## Reaching a set volume per atom in Ga5InN6 (Cm) by varying the strain along [001] under uniaxial stress

The question is which strain along [001] under uniaxial stress gives Ga5InN6 (Cm) a volume per atom of 12.24 Å³, to within 0.01 Å³. I answered it with PET-OMAD-S calculations in UPET. Runs are only available at 0, +1, +2 and +3 %.

I started at 0 % and got 12.02 Å³. So far the result is too low. Because stretching a crystal usually gives it more volume, the setting moves to +2 %, which gives 12.16 Å³.

A linear estimate from the last two runs points to about +3.1 %, so I ran the nearest setting, +3 %: 12.24 Å³. That is within the tolerance, so the search stops here.